Which of the crystals of space group R-3 that contain oxygen has the wanted maximum zone-centre phonon frequency without LO shift

The target was a maximum zone-centre phonon frequency without LO shift of 1296.03 cm⁻¹, within 10.00 cm⁻¹. The candidates were 16 crystals of space group R-3 that contain oxygen. I calculated one at a time, with SevenNet-l3i5 in SevenNet 0.13.0.

Below is what earlier calculations give for the volume per atom of each candidate.

| candidate | volume per atom (Å³) |
|---|---|
| Li2NbAsO6 | 10.006 |
| SnPbBi2O6 | 16.946 |
| Sc2SnPbO6 | 14.567 |
| CoSnO3 | 11.805 |
| TaNbH2O6 | 9.129 |
| Sc4Ti3O12 | 10.951 |
| La2TiSnO6 | 14.643 |
| La2ScTiO6 | 12.996 |
| La2TiInO6 | 13.486 |
| La2AlRuO6 | 11.978 |
| ZnIn2SiO6 | 10.839 |
| LiBiO3 | 13.066 |
| La2TiGaO6 | 12.329 |
| ScAl3O6 | 10.069 |
| Na2Ca6BiSbO12 | 13.938 |
| La2ScAlO6 | 12.340 |

The choice follows a trend seen for crystals of space group R-3 that contain oxygen: where the volume per atom is larger, the maximum zone-centre phonon frequency without LO shift is mostly lower.

ZnIn2SiO6 came first, with a result of 695.83 cm⁻¹.

That falls short. A crystal with a smaller volume per atom should help, so I ran TaNbH2O6, whose volume per atom is 9.129 Å³. It gave 1301.59 cm⁻¹.

This one fits, so I stopped here.